# Adjustment of the in-plane stress of NbWO5 (Amm2) by biaxial strain in the (001) plane

At which biaxial strain in the (001) plane does the in-plane stress of NbWO5 (Amm2) come to 4.45 GPa, to within 0.90 GPa? Calculations with SevenNet-0 in SevenNet are used to answer this. Calculations are available only at the following settings: -2.4, -1.2, +1.2 and +2.4 %.

The search begins at +2.4 %, where the result is 8.47 GPa. So far the result is too high. It is known that more stretching needs more tensile stress. The search therefore moves to −1.2 %, which yields −5.04 GPa. The straight line defined by the last two runs meets the target at approximately +1.3 %. The next run is therefore made at +1.2 %, the nearest available setting, giving 4.57 GPa. This is close enough to the target of 4.45 GPa to satisfy the tolerance. The search therefore ends, having required three runs.